## Candidates for a given minimum direct gap among crystals that contain aluminium

It is to be found which of 10 crystals that contain aluminium reaches a minimum direct gap of 9.153 eV to within 0.200 eV. For this, G0W0@PBE calculations in ABINIT are run on one candidate at a time. Relaxation of the crystal structures was carried out earlier with PBE. Each candidate is listed below with its mean atomic mass, which was known beforehand.

| candidate | structure | mean atomic mass (u) |
|---|---|---|
| AlN | NiAs type | 20.49 |
| AlNO4 | I-4 | 17.50 |
| Al2GaP3 | P3m1 | 36.10 |
| YAlN2 | P4/mmm | 35.98 |
| Al2InN3 | P-3m1 | 35.13 |
| AlAsN2 | P3m1 | 32.48 |
| InAlN2 | P-6m2 | 42.45 |
| YAlInN3 | P3m1 | 45.45 |
| AlN | zinc blende | 20.49 |
| AlInP2 | P-4m2 | 50.94 |

Among crystals that contain aluminium, a higher mean atomic mass has mostly been found together with a smaller minimum direct gap in earlier results. The choice of the next candidate is guided by this.

1. A first calculation was made for InAlN2, giving 1.708 eV.
2. To bring the result up, a candidate with a lower mean atomic mass is needed. The next calculation is for AlNO4, with a mean atomic mass of 17.50 u, and gives 9.086 eV.

The result matches the target, 9.153 eV, and this crystal is accepted. The search is completed after two runs.